At what biaxial strain in the (001) plane does the volume per atom of CoNi3Si8 (Pmmm) come to 12.69 Å³, within a tolerance of 0.03 Å³? Calculations with PET-OMAD-S in UPET are used to find out. For this question the available runs cover -2, -1, 0, +1 and +2 % only.

At 0 %, the starting point, the calculation yields 12.83 Å³. So far the result is too high. It is known that stretching a crystal usually gives it more volume, so -2 % is the natural next step, and it gives 12.55 Å³. Taking a straight line through the previous two runs, the target falls at about -1.0 %, and the closest setting that can be used, -1 %, produces 12.69 Å³. The value is close enough to the target of 12.69 Å³, which ends the search after three runs.